# Finding the pressure that gives HfTi2NbO8 (Pmmm) a chosen volume per atom

The aim is to find the pressure at which HfTi2NbO8 (Pmmm) has a volume per atom of 11.072 Å³, within 0.030 Å³. Each run is a PBEsol calculation in GPAW. The available settings are 0, 4, 8 and 16 GPa, and no others can be run.

The first setting is 0 GPa, and it gives 11.247 Å³. So far the result is too high. It is known that pressure lowers the volume per atom. This points to 8 GPa as the next setting, which gives 10.889 Å³.

By a linear estimate from the last two runs, the target lies at about 3.9 GPa. The next run uses the nearest setting, 4 GPa, and gives 11.060 Å³. That meets the target within the tolerance, so the search finishes with three runs.

All runs are collected here in the order they were carried out.

```json
[
  {"pressure (GPa)": 0, "volume per atom (Å³)": 11.247},
  {"pressure (GPa)": 8, "volume per atom (Å³)": 10.889},
  {"pressure (GPa)": 4, "volume per atom (Å³)": 11.060}
]
```